The number of layers at which SnSeS (P3m1) reaches a desired band gap

We look for the number of layers that brings the band gap of SnSeS (P3m1) to 0.23 eV, within 0.04 eV, using revPBE+D3(BJ) calculations in Quantum ESPRESSO. Before these calculations, PBE+D3(BJ) relaxes the crystal structures. We can compute the crystal only at 1, 2, 3 and 5 layers.

The search opens at 2 layers with a result of 0.84 eV. We are above the target but cannot yet tell which way to move, so the next run uses 5 layers and returns 0.23 eV. The value falls inside the tolerance around the target, which ends the search after two runs.